I wanted to find, among 10 crystals that contain tin, one with a net spin moment per atom of 0.6 μB give or take 0.1 μB. Each candidate was calculated in turn with r2SCAN in VASP 6.6.1.

The table below lists the mean nearest-neighbour distance of every candidate, as known from earlier calculations.

```
candidate           mean nearest-neighbour distance (Å)
CuSnO3 (R-3)                                     2.0448
Ba2RuSnO6 (Fm-3m)                                2.1967
Mn2AlGaSn2 (P4mm)                                2.6920
BaFe2SnO6 (P4/mmm)                               2.0866
NiSnO3 (R-3)                                     2.0403
Fe2SnPb3 (Fmm2)                                  2.8699
MnNiRhSn (F-43m)                                 2.6723
FeSnPb (Ima2)                                    2.8328
Nb2VSnO8 (Imm2)                                  1.9913
MnNi6Sn (Fm-3m)                                  2.5676
```

I chose the next candidate using a trend from earlier results: for crystals that contain tin, a larger mean nearest-neighbour distance mostly means a larger net spin moment per atom. The first candidate is Fe2SnPb3, and its net spin moment per atom comes out as 0.9 μB. With the value too high, the next candidate is MnNi6Sn, with a smaller mean nearest-neighbour distance (2.5676 Å). It yields 0.8 μB. This is too high, so a crystal with a smaller mean nearest-neighbour distance is next: Ba2RuSnO6, with 2.1967 Å. It gives 0.2 μB. Short answer: I didn't find one. Based on the results so far and the rule behind the search, the crystal should have a mean nearest-neighbour distance between 2.1967 Å and 2.5676 Å, and I have no untried candidate in that range. For reference, the closest was MnNi6Sn with 0.8 μB.